The aim is the share of Ti replaced by Hf giving TiC (rock salt) a heat capacity at 300 K of 18.12 J/(K·mol of atoms), within 0.10 J/(K·mol of atoms), found by PBEsol calculations in VASP 6.6.1. The runs are restricted to 0, 25, 50, 75 and 100 %.

At 0 % the result is 17.08 J/(K·mol of atoms). With the first run at the end of the range already too low, the remaining candidates lie on one side. Of these, 50 % comes next and gives 18.43 J/(K·mol of atoms). Since the target falls between the runs at 0 % and 50 %, the next run, at 25 %, gives 17.90 J/(K·mol of atoms). The target of 18.12 J/(K·mol of atoms) falls between the results of the neighbouring settings 25 % and 50 %, and the search ends without a setting that meets it. Linear interpolation suggests about 35 %. Of the two, 25 % is closer, with 17.90 J/(K·mol of atoms).